## Biaxial strain in the (0001) plane that gives WMoSe2S2 (P-6m2) the wanted density

Calculations with PBE+D3(BJ) in GPAW are used to find a suitable biaxial strain in the (0001) plane for WMoSe2S2 (P-6m2). The target is a density of 7.33 g/cm³. The tolerance is 0.01 g/cm³. The available settings are limited to -0.75, 0, +0.75 and +1.5 %.

Run one uses 0 %. It yields 7.51 g/cm³.

The value so far is too high. Since stretching a crystal usually lowers its density, the next setting is taken from the side this points to. That setting is +1.5 %. It gives 7.33 g/cm³.

This value lies within the tolerance. The search is complete after two runs.